**Picking out one of the crystals that contain nickel by its longitudinal speed of sound**

We're looking among 14 crystals that contain nickel for one with a longitudinal speed of sound of 4.977 km/s, to within 0.070 km/s. We work through them one by one, using SevenNet-0 in SevenNet 0.13.0. Here's the mean atomic mass of each candidate, which we already know:

\begin{tabular}{lrr}
\hline
candidate & structure & mean atomic mass (u) \\
\hline
Mn2Co3Ni3 & P4mm & 57.84 \\
NiPd2PtGe4 & Pm & 94.64 \\
NiAgIr2 & P4mm & 137.75 \\
Mn3Al6NiCu2 & P2/m & 42.71 \\
NaNiF3 & cubic perovskite & 27.74 \\
NiIr3Si2Ge2 & Fmm2 & 104.60 \\
MnCoNi5Pt & Pmmm & 75.30 \\
Ti2FeNiO6 & R3 & 30.63 \\
YHfNi4 & F-43m & 83.69 \\
CoNiRuSi6 & I4mm & 43.02 \\
MnCo2Ni & P3m1 & 57.87 \\
FeCo3Ni3Pd & P-4m2 & 64.39 \\
Ni8Si3Ge5 & Pm & 57.31 \\
Fe2Ni9Pt & Cmmm & 69.58 \\
\hline
\end{tabular}

So to pick the next candidate, we lean on what earlier results show for crystals that contain nickel: those with a higher mean atomic mass mostly have a lower longitudinal speed of sound. We begin with NiPd2PtGe4 and get a longitudinal speed of sound of 3.895 km/s. Since the result is below the target, we pick CoNiRuSi6 with its lower mean atomic mass of 43.02 u. That gives 5.790 km/s. A straight line through the last two results puts the target at a mean atomic mass of about 65.17 u. The closest remaining candidate is FeCo3Ni3Pd, at 64.39 u, and it gives 5.483 km/s. The value being too high, the search turns to YHfNi4, which has a higher mean atomic mass (83.69 u). Its calculated value is 4.609 km/s. From a straight line through the last two results, the target sits at about 75.56 u in mean atomic mass. Nearest of the remaining candidates is MnCoNi5Pt (75.30 u), which gives 5.006 km/s. That's within the tolerance of the target, so we have found our crystal.